### TiNbC2 (P4/mmm): adjusting pressure to reach a given mean nearest-neighbour distance

Target: a mean nearest-neighbour distance of 2.197 Å for TiNbC2 (P4/mmm), to within 0.001 Å, by varying the pressure. Calculations were done with PBE in VASP. The settings open to us are limited to 0, 1.5, 3 and 4.5 GPa.

The run at 0 GPa comes out at 2.205 Å.
Pressure usually brings the atoms closer together, as is well established. With the value too high, the search moves to 1.5 GPa and obtains 2.201 Å.
Drawing a straight line through the last two results suggests about 3.0 GPa. The nearest setting we can use is 3 GPa, giving 2.197 Å.
Close enough to 2.197 Å, so the search is complete.